This search uses PBE+D3 in CP2K to find out at which pressure the lattice parameter a of SnS2 (CdI2 type) comes to 3.7102 Å, within 0.0009 Å. The available settings are limited to 0, 0.5, 1 and 1.5 GPa.

First up is 1.5 GPa, giving 3.7043 Å.
The current value is too low. It is known that pressure usually shortens the lattice parameters, so 0.5 GPa is the sensible next setting. It gives 3.7154 Å.
Drawing a straight line through the last two results puts the target near 0.97 GPa. We run the nearest available setting, 1 GPa, and get 3.7098 Å.
That falls within tolerance, which finishes the search in three runs.